Crystals that contain gallium: selection by shear modulus

The aim was to find which of 12 crystals that contain gallium had a shear modulus of 26 GPa, within 2 GPa. The shear modulus was calculated with PET-OMat-S+D3(BJ) in UPET 0.3.1 for one candidate at a time. Values of the mean nearest-neighbour distance for each candidate were available from earlier calculations and are listed in the following table.

```
candidate      structure  mean nearest-neighbour distance (Å)
Ga5SbAsP3             P1                               2.3975
Al2GaP2N           I-4m2                               2.1539
ScAl2GaIn2N6          Cm                               1.9663
Ga3In2P5             R3m                               2.3917
AlGa2AsP2             Cm                               2.3724
YScGa2N4             I-4                               2.0274
Ga2InSb3            C222                               2.6911
GaInBiAs             R3m                               2.5811
AlGaBiSb      I2_12_12_1                               2.6897
Ga2InP3             P3m1                               2.3835
Ga2AsP               R3m                               2.3841
GaIn3Sb4           P-43m                               2.7403
```

Earlier work on crystals that contain gallium had shown a general tendency for a larger mean nearest-neighbour distance to accompany a lower shear modulus, and the search followed this tendency.

1. The search began with ScAl2GaIn2N6, which gave a shear modulus of 71 GPa.
2. Being too high, the result led to the choice of Ga2InSb3, a crystal with a larger mean nearest-neighbour distance of 2.6911 Å, which yielded 23 GPa.
3. A linear estimate based on the last two results gave a mean nearest-neighbour distance of about 2.6458 Å. The candidate AlGaBiSb, with 2.6897 Å, was closest and resulted in 26 GPa.

The target was met by AlGaBiSb, with a value of 26 GPa, after three runs.